**Finding the pressure at which CaS (rock salt) has a desired density**

Calculations with PBEsol in VASP were used to locate the pressure at which the density of CaS (rock salt) came to 2.76 g/cm³, within 0.01 g/cm³. Only the settings 0, 1, 2 and 3 GPa were available for the calculations.

We started at 0 GPa and obtained 2.67 g/cm³. Because pressure raises the density and the last result was too low, the search proceeded to 2 GPa. This run gave 2.76 g/cm³. With this value within the tolerance, the search ended.